Mean nearest-neighbour distance of MgAg3 (Cu3Au type) as a function of biaxial strain in the (001) plane

The aim is to find the biaxial strain in the (001) plane at which MgAg3 (Cu3Au type) has a mean nearest-neighbour distance of 2.81 Å, within 0.01 Å. The mean nearest-neighbour distance is calculated with PBEsol in VASP. Calculations are available only at -2.4, -1.6, -0.8 and 0 %.

The first run, at -0.8 %, gives 2.86 Å. Given that stretching a crystal usually moves its atoms apart and that the present value is too high, the next run uses -1.6 %. Its result is 2.84 Å. From a linear estimate through the last two points, the target lies at about -2.80 %. The run at the nearest available setting, -2.4 %, gives 2.81 Å. The target value 2.81 Å is reached within the tolerance, which ends the search.